There are 11 crystals of space group Amm2 to choose from. We look for one with a band gap of 2.52 eV, within 0.06 eV. The band gap is calculated with PBE+U in SIESTA, one candidate at a time. Structure relaxation was done separately, with PBEsol. We already have the mean atomic mass of each candidate. The table shows these values.

| candidate | mean atomic mass (u) |
|---|---|
| BaSrTi2O6 | 41.7 |
| KLaZr2O6 | 45.6 |
| Cu2SeSO8 | 30.5 |
| BaCaTi2O6 | 36.9 |
| KHf2BiO6 | 70.1 |
| KLaHf2O6 | 63.1 |
| BaTi2PbO6 | 53.6 |
| Sr2ZrTiO6 | 41.0 |
| SrTiO3 | 36.7 |
| BaTi2SnO6 | 44.8 |
| KScHf2O6 | 53.7 |

For crystals of space group Amm2, earlier results link two properties. A higher mean atomic mass mostly comes with a larger band gap. We pick candidates with this in mind.

The first candidate is KLaHf2O6. Its band gap comes out as 3.52 eV. The result is above the target. The next candidate should have a lower mean atomic mass. We take KLaZr2O6, whose mean atomic mass is 45.6 u. It gives 3.19 eV. Too high. We move to a lower mean atomic mass and choose SrTiO3 (36.7 u). The result is 2.25 eV. The last two results give a linear estimate. The target should lie at a mean atomic mass of about 39.3 u. Among those left, Sr2ZrTiO6 is closest at 41.0 u. It yields 3.04 eV. A linear estimate from the last two results points to a mean atomic mass near 38.2 u. The closest remaining candidate is BaCaTi2O6 (36.9 u). The result is 2.55 eV. The result is close enough to the target. This crystal is the answer.